We look for the biaxial strain in the (001) plane at which LaMgNi4 (F-43m) has a volume per atom of 14.34 Å³. A deviation of up to 0.04 Å³ is accepted. Each run is an r2SCAN calculation with VASP 6.6.1. The list of possible settings is fixed: -3, -1.5, 0, +1.5 and +3 %. Runs at other settings are not possible.

The first run, at 0 %, gives 14.74 Å³.

So far the result is too high. From physics, stretching a crystal usually gives it more volume. The next setting is chosen on the side this points to. −3 % gives 14.37 Å³. That is within the tolerance of the target. The search ends here.